Searching crystals of space group Cm for a wanted effective hole mass

Among 13 crystals of space group Cm, the one with an effective hole mass of 1.71 mₑ is to be found, to within 0.06 mₑ. The candidates are calculated one at a time in CP2K with LDA. The structures were not relaxed in these calculations. They had already been relaxed with PBEsol. From earlier calculations, the minimum direct gap is already available for every candidate. These values are shown below.

```
candidate   minimum direct gap (eV)
Al3In3As5P                     0.61
YSc2Ga3N6                      1.45
MgZnCdO3                       0.72
Mg2GeS2O2                      0.85
YSc2Al3N6                      1.20
LaY3O6                         4.11
LaSb3O8                        2.06
YSc2In3N6                      1.41
AlGa2AsP2                      1.51
ZnHgPb2S4                      0.82
Al2GaN3                        3.40
Mg2ZnHgS4                      1.16
LaP3O8                         4.56
```

Among crystals of space group Cm, a larger minimum direct gap has mostly been found together with a larger effective hole mass in earlier results. The search is guided by this rule.

A value of 0.72 mₑ is obtained for YSc2Ga3N6, the first candidate. This result is too low, so a crystal with a larger minimum direct gap is chosen next: LaY3O6, whose minimum direct gap is 4.11 eV. It gives 0.99 mₑ. A larger minimum direct gap should bring the value up, so LaP3O8 is chosen, with 4.56 eV. Its result is 1.70 mₑ. This result lies within the tolerance, and the search among the crystals is stopped here after three runs.